Which of 13 crystals of three elements has an effective electron mass of 0.16 mₑ, within 0.03 mₑ? The effective electron mass is calculated for one candidate at a time with LDA in CP2K 2026.2. For each candidate, the band gap has already been calculated. These values are as follows.

```
candidate          band gap (eV)
B5P3N2 (R3m)                 0.5
Cd6Te5Se (Cm)                0.5
SnSiO4 (F-43m)               3.2
Mg4OF6 (P4_2/nmc)            5.2
Pb2OF2 (C2/m)                2.6
GeSn2N4 (I-42d)              1.0
GaIn2P3 (Cm)                 0.6
B4SbP3 (P-43m)               0.9
ScAlO3 (P6_3/mmc)            2.7
BPO4 (I-4)                   7.7
HgPbTe2 (P6_3mc)             0.4
Na2ZnSe2 (Ibam)              1.8
MgCN2 (R-3m)                 3.7
```

Among crystals of three elements, a larger band gap has in earlier results mostly gone together with a larger effective electron mass. The search makes use of this tendency.

The first candidate is GaIn2P3, with an effective electron mass of 0.06 mₑ. Since the value falls short of the target, the next candidate has a larger band gap. This is GeSn2N4 (1.0 eV), which yields 0.15 mₑ. This candidate satisfies the target within the tolerance, which completes the search after two runs.